Our task is to find, among 11 point defects in crystals that contain carbon, a crystal whose maximum gap near the Fermi level equals 0.61 eV within 0.04 eV. Calculations with PBE in GPAW 26.7.0 are carried out for one candidate at a time. We begin from the values of change in volume per atom found in earlier calculations, which are given for each candidate in the table.

```
candidate  crystal structure                                                                defect  change in volume (%)
TiSiC2                P6_3mc                                                                25% Sb                  6.22
CaBe2CS                 P3m1  As-doped, +1.2% biaxial strain in the (0001) plane, cell of 30 atoms                  0.75
TiSi5C6                 P3m1                                            Sb-doped, cell of 48 atoms                  0.90
LiC                     Immm    B-doped, −1.5% biaxial strain in the (100) plane, cell of 32 atoms                  0.50
Al2CS                    R3m                                            Cl-doped, cell of 28 atoms                  0.45
Si4GeC5                 P3m1                                            Ga-doped, cell of 40 atoms                  0.29
GeSnC2                  P3m1                                                                25% Sb                  4.55
Si3Sn2C5                P3m1                                             N-doped, cell of 30 atoms                 −0.20
Si2GeC                 I-42d                                            Sb-doped, cell of 32 atoms                  1.13
Si5GeSnC5                 R3                                             B-doped, cell of 24 atoms                 −3.10
SiC                    I-4m2                      12.5% B, +0.5% biaxial strain in the (001) plane                  1.79
```

For point defects in crystals that contain carbon, earlier results indicate that the maximum gap near the Fermi level is mostly smaller where the change in volume per atom is larger. The choice of candidate is guided accordingly.

The first calculation, for B-doped LiC, yields a maximum gap near the Fermi level of 1.75 eV. This is too high, so a crystal with a larger change in volume per atom is taken next: TiSiC2 with 25% Sb, with a change in volume per atom of 6.22 %. It gives 0.41 eV. The last two results suggest, on a straight line, a change in volume per atom of about 5.37 %. We therefore calculate GeSnC2 with 25% Sb, whose change in volume per atom of 4.55 % is the closest remaining, and obtain 0.55 eV. Too low a value calls for a smaller change in volume per atom. The next candidate is SiC with 12.5% B, at 1.79 %, and it yields 0.63 eV. The result matches the target of 0.61 eV within the tolerance, so this is the crystal we were looking for.